## Matching a wanted band gap within crystals of space group I4_1/amd

Target: band gap of 2.38 eV ± 0.20 eV among 12 crystals of space group I4_1/amd. Candidates are calculated one by one with r2SCAN+rVV10 in the unnamed plane-wave code. From earlier calculations, the volume per atom of each candidate is known:

\begin{tabular}{lr}
\hline
candidate & volume per atom (Å³) \\
\hline
Cu2PbO2 & 14.7 \\
HfCdN2 & 12.6 \\
TiO2 & 11.3 \\
NiO2 & 9.7 \\
MgHfN2 & 11.1 \\
WB & 10.3 \\
MoB & 10.2 \\
HfSiO4 & 10.7 \\
ThGeO4 & 14.3 \\
CaCrO4 & 13.4 \\
LuVO4 & 12.6 \\
TiB & 10.5 \\
\hline
\end{tabular}

The choice of candidates follows a trend seen earlier for crystals of space group I4_1/amd. Those with a larger volume per atom mostly have a larger band gap.

Run 1, WB: 0.00 eV. Too low. HfCdN2, whose volume per atom is 12.6 Å³, is larger in volume per atom and gives 1.02 eV. The result is too low. Moving to a larger volume per atom, CaCrO4 at 13.4 Å³ gives 2.57 eV. That is within the tolerance around the target of 2.38 eV, so this crystal is the answer. The search took three runs.